**Matching a wanted elastic constant C11 within a set of crystals of space group R3m**

This search looks among 16 crystals of space group R3m for one with an elastic constant C11 of 83.27 GPa, within 10.00 GPa. Candidates are calculated one by one with PET-OMAD-S in UPET.

Earlier calculations give the mean nearest-neighbour distance of each candidate. The table lists these values.

| candidate | mean nearest-neighbour distance (Å) |
|---|---|
| MgGeSbP | 2.519 |
| In8SbAs4P3 | 2.596 |
| Mg2Zn2Te3Se | 2.616 |
| SiSn2C5 | 1.762 |
| AlIn4Sb2As3 | 2.621 |
| Lu2Pt2BiSb | 2.797 |
| SnPb4Te4Se | 3.150 |
| ZrNb2Si2N5 | 2.039 |
| Ga5In2As7 | 2.475 |
| Mg2Zn3SeS4 | 2.355 |
| Cd4Te2SeS | 2.653 |
| Mo2Si5C7 | 1.908 |
| Si5Pb3 | 2.487 |
| AlGa3InP5 | 2.372 |
| Al2AsP | 2.392 |
| In4AsP3 | 2.555 |

Among crystals of space group R3m, a larger mean nearest-neighbour distance mostly goes with a lower elastic constant C11. This follows from earlier results and guides the search.

The search begins with MgGeSbP. Its elastic constant C11 is 22.03 GPa.

Too low. A crystal with a smaller mean nearest-neighbour distance is next. Mg2Zn3SeS4 has 2.355 Å and gives 104.50 GPa.

Joining the last two results by a straight line points to a mean nearest-neighbour distance near 2.397 Å. Al2AsP is nearest among those left, with 2.392 Å, and gives 136.57 GPa.

For Al2AsP, the value moved away from the target. The rule of thumb fails here, and the mean nearest-neighbour distance alone does not decide the result. The search continues. Since the value is too high, we move to a larger mean nearest-neighbour distance. The candidate is Si5Pb3 (2.487 Å), which gives 92.06 GPa.

The result is close enough to the target of 83.27 GPa. This crystal is the answer, found after four runs.